### Finding the strain along [001] under uniaxial stress that gives PbSe (rock salt) a target mean nearest-neighbour distance

Which strain along [001] under uniaxial stress brings the mean nearest-neighbour distance of PbSe (rock salt) to 2.960 Å within 0.005 Å? PBEsol runs in VASP 6.6.1 decide it. Settings other than -3, -2, -1 and 0 % cannot be run.

Run 1, at -2 %, gives 2.991 Å. The result so far is too high, and stretching a crystal usually moves its atoms apart. -3 % is therefore next and gives 2.960 Å. Done: -3 % gives 2.960 Å, close enough to 2.960 Å, in two runs.